This search determines the biaxial strain in the (001) plane that gives W3Si4Ge2 (I4/mmm) a density of 10.50 g/cm³ within 0.02 g/cm³. Each run is a PBEsol calculation in VASP 6.6.1. The available settings are limited to 0, +0.75, +1.5 and +2.25 %.

Starting at +0.75 %, the result is 10.62 g/cm³. So far the result is too high. It is known that stretching a crystal usually lowers its density. This points to +2.25 % as the next setting, and it gives 10.37 g/cm³. From a straight line through the two latest points, the target lies at about +1.47 %. At +1.5 %, the nearest setting, the result is 10.49 g/cm³. This meets the target: at +1.5 %, the result is 10.49 g/cm³, after three runs in total.

Runs described in this section are collected below in the order they were carried out.

| strain (%) | density (g/cm³) |
|---|---|
| 0.75 | 10.62 |
| 2.25 | 10.37 |
| 1.5 | 10.49 |